Search over biaxial strain in the (001) plane for a chosen volume per atom of HfZn2 (cubic Laves)

At what biaxial strain in the (001) plane does the volume per atom of HfZn2 (cubic Laves) come to 15.6 Å³ within 0.1 Å³? I determined this with PBEsol calculations in the unnamed plane-wave code. The available runs cover -0.8, 0, +0.8 and +1.6 % and nothing in between.

I start at 0 % and get 15.8 Å³. With the value too high, I used what is known from physics: stretching a crystal usually gives it more volume. That pointed me to -0.8 %, and the run gave 15.6 Å³. That is close enough, so no further runs were needed.